Selecting from crystals that contain sulfur by density

This record asks which of 10 crystals that contain sulfur has a density of 4.21 g/cm³, to within 0.10 g/cm³. The density is calculated for one candidate at a time with PBE in VASP. For reference, the mean atomic mass of every candidate is given below.

| candidate | structure | mean atomic mass (u) |
|---|---|---|
| BeCd3S4 | P-43m | 59.3 |
| In2SiS5 | Cmcm | 52.3 |
| Ti2GaS3 | P1 | 43.6 |
| PbS | P6_3/mmc | 119.6 |
| PbTeS4 | P-3m1 | 77.2 |
| Ga2Te2S | I4/mmm | 85.3 |
| Ga2S | P-6m2 | 57.2 |
| BeSO | P4/mmm | 19.0 |
| Be3CdS4 | Pmn2_1 | 33.5 |
| ZrTaS4 | F-43m | 66.7 |

The choice was guided by earlier results for crystals that contain sulfur: where the mean atomic mass is higher, the density is mostly higher as well. The first candidate is Be3CdS4, with a density of 3.28 g/cm³. As the result falls short of the target, the next candidate has a higher mean atomic mass. In2SiS5 (52.3 u) yields 3.70 g/cm³. Taking the last two results as points on a straight line places the target at a mean atomic mass near 75.1 u. With 77.2 u, PbTeS4 is the nearest remaining candidate. It gives 4.71 g/cm³. Draw a straight line through the last two results. It reaches the target near a mean atomic mass of 64.9 u. The closest remaining candidate is ZrTaS4 (66.7 u), and it gives 6.67 g/cm³. The result for ZrTaS4 moved away from the target, against the rule of thumb, so mean atomic mass does not decide the matter on its own. The search continues. With the result too high, the next choice is Ga2S, which has a lower mean atomic mass (57.2 u). The calculation gives 4.26 g/cm³. The search ends with this crystal, whose result is within the tolerance.